Mean nearest-neighbour distance of WMoSe2S2 (single layer) as a function of biaxial strain in its plane

The biaxial strain in its plane at which the mean nearest-neighbour distance of WMoSe2S2 (single layer) comes to 2.4409 Å, within 0.0020 Å, is sought. Calculations were performed with Stillinger-Weber in LAMMPS 22 Jul 2025. No settings other than 0, +0.8, +1.6 and +3.2 % were considered in the calculations.

The first run, at 0 %, gives 2.4307 Å. The next run used +1.6 %, which gave 2.4507 Å. This setting was chosen on the side indicated by physics, since stretching a crystal usually moves its atoms apart and the preceding value was too low.

By a linear estimate from the last two runs, the target lies at about +0.82 %. The run is made at the nearest available setting, +0.8 %, and gives 2.4407 Å. This value lies within the tolerance, so the search was concluded after three runs.